Band gap across crystals of space group P6_3/m: finding a match to the target

Among 9 crystals of space group P6_3/m, I looked for one with a band gap of 1.5 eV (within 0.2 eV), calculating the candidates one after another with LAK in VASP 6.6.1. The geometries used here come from an earlier relaxation with PBE. For all candidates the mean atomic mass is known in advance, as shown in the following table.

\begin{tabular}{lr}
\hline
candidate & mean atomic mass (u) \\
\hline
PrH3O3 & 27 \\
Sn3Sb4 & 120 \\
InMo3Se3 & 91 \\
Si3N4 & 20 \\
CeH3O3 & 27 \\
Sn3As4 & 94 \\
YH3O3 & 20 \\
LaH3O3 & 27 \\
Sn3P4 & 69 \\
\hline
\end{tabular}

The choice of candidates is guided by earlier results for crystals of space group P6_3/m, in which a higher mean atomic mass has mostly gone together with a smaller band gap.

Sn3As4 was calculated first and gives a band gap of 0.0 eV. The result is too low, so a crystal whose mean atomic mass is lower comes next. That is Sn3P4 (69 u), which gives 0.0 eV. The value falls short, so the next choice is PrH3O3, whose mean atomic mass of 27 u is lower. Its result is 1.4 eV. So PrH3O3 is the answer, giving 1.4 eV, and the search needed three runs.